Finding the thickness of a film with (001) faces that gives Ag2Pd (Immm) a chosen mean nearest-neighbour distance

Which thickness of a film with (001) faces gives Ag2Pd (Immm) a mean nearest-neighbour distance of 2.808 Å, within 0.002 Å? To find out, we calculate the mean nearest-neighbour distance with PET-MAD-S 1.6 in UPET at several settings. We can carry out runs at 4.3, 8.6, 13 and 17.3 Å and at no other settings.

At 8.6 Å, the starting point, the result is 2.784 Å. We are below the target, and one run cannot show the way. A second run, at 17.3 Å, gives 2.807 Å. This is within the tolerance, and the search ends here after two runs.